15 crystals of space group R-3m that contain tellurium are candidates. Target elastic constant C11: 59 GPa, within 2 GPa. Each is calculated in turn with PBEsol in VASP 6.6.1.

The formation energy of each candidate is known from earlier calculations.

```
candidate   formation energy (eV/atom)
KYTe2                           -1.394
TlSbTe2                         -0.201
CaPbTe2                         -0.989
LiBiTe2                         -0.520
RbYTe2                          -1.389
Sc2GeTe                         -1.068
NaInTe2                         -0.514
CsBiTe2                         -0.611
RbLuTe2                         -1.303
Ge3SnTe4                        -0.134
KScTe2                          -1.245
CsLaTe2                         -1.462
SnPb4Te3S2                      -0.400
InBiTe2                         -0.235
KLaTe2                          -1.447
```

For crystals of space group R-3m that contain tellurium, earlier results link a higher formation energy mostly to a higher elastic constant C11, which guides the next choice. Beginning with KLaTe2, the result is 52 GPa. The result is too low, so KScTe2 follows, its formation energy higher at -1.245 eV/atom. Result 63 GPa. Linear estimate from the last two results: formation energy about -1.318 eV/atom. Closest remaining is RbLuTe2, at -1.303 eV/atom, giving 58 GPa. That meets the target. The search ends with this crystal after three runs.